# Search among crystals of the CsCl type for a wanted shear modulus

The question was which of 13 crystals of the CsCl type would give a shear modulus of 83.96 GPa, with a tolerance of 2.00 GPa. Candidates were calculated one after the other with r2SCAN in the unnamed code.

The mean nearest-neighbour distance of each candidate was already known from earlier calculations and is listed below.

```
candidate  mean nearest-neighbour distance (Å)
LaIn                                      3.43
LiMg                                      2.97
FeMo                                      2.61
LaAl                                      3.30
FeSn                                      2.68
InPd                                      2.83
ThAs                                      3.16
CaAg                                      3.18
YAu                                       3.10
GaCo                                      2.46
ScRu                                      2.77
NiGe                                      2.54
CoGe                                      2.51
```

Earlier results for crystals of the CsCl type showed that those with a larger mean nearest-neighbour distance mostly had a lower shear modulus, and this guided the choice of candidates.

The calculation for the first candidate, LaAl, gave 31.75 GPa. That was too low, so a crystal with a smaller mean nearest-neighbour distance came next: CoGe, whose mean nearest-neighbour distance was 2.51 Å. It gave 37.88 GPa. Since the value was too low, the next candidate had a smaller mean nearest-neighbour distance. This was GaCo, with a mean nearest-neighbour distance of 2.46 Å, and it gave 83.32 GPa. This was the crystal we had been looking for, and the search ended there.